A worked search through crystals that contain titanium for a given formation energy

The task is to find which of 12 crystals that contain titanium has a formation energy of -2.975 eV/atom, within 0.100 eV/atom. For this, the formation energy of one candidate after another is calculated with r2SCAN, using the unnamed code.

Earlier calculations have provided the volume per atom of all candidates. They are collected in the following table.

| candidate | volume per atom (Å³) |
|---|---|
| TiAl2Mo3C2 (P3m1) | 13.287 |
| BaSrTi2O6 (P4/mmm) | 12.333 |
| Hf2TiCN2 (P3m1) | 11.238 |
| TiAgIrRu (P3m1) | 15.209 |
| HfTiSiGe (Pmma) | 16.783 |
| TiAgIr2 (P4/mmm) | 14.879 |
| TiZn2GeO6 (R3) | 9.846 |
| TiMo8 (I4/mmm) | 15.636 |
| BaHfTiSnO6 (F-43m) | 13.277 |
| HfTi2CN2 (P3m1) | 10.473 |
| ZrTi2Mo2N5 (C2/m) | 10.338 |
| TiCd2SiO6 (Fm-3m) | 10.147 |

The choice of candidates can be guided by earlier results for crystals that contain titanium. In those, the formation energy was mostly higher when the volume per atom was larger.

First, BaSrTi2O6 is calculated, and a value of -3.426 eV/atom is found. This result is too low, so a crystal with a larger volume per atom is chosen next: BaHfTiSnO6, whose volume per atom is 13.277 Å³. It gives -2.984 eV/atom. Since the result is close enough to the target, -2.975 eV/atom, this crystal is taken as the answer.